# Biaxial strain in the (001) plane as a means of setting the effective electron mass of HfTi3O8 (Pm)

The question addressed here is what biaxial strain in the (001) plane gives HfTi3O8 (Pm) an effective electron mass of 2.2 mₑ, within 0.1 mₑ. It is answered by a sequence of PBE calculations in CP2K. The structural parameters on which these values rest were obtained in an earlier relaxation with PBEsol. Calculations are available only at the following settings: -2, -1, 0, +1 and +2 %.

The initial setting is 0 %, and the corresponding result is 1.7 mₑ. Being too low, this value calls for a second run, since the direction cannot be inferred from one point. At +1 % the result is 1.4 mₑ. A straight line through the last two runs reaches the target at about -1.7 %. The nearest available setting is -2 %, which gives 2.2 mₑ. The deviation from the target is within the tolerance, and the search stops here.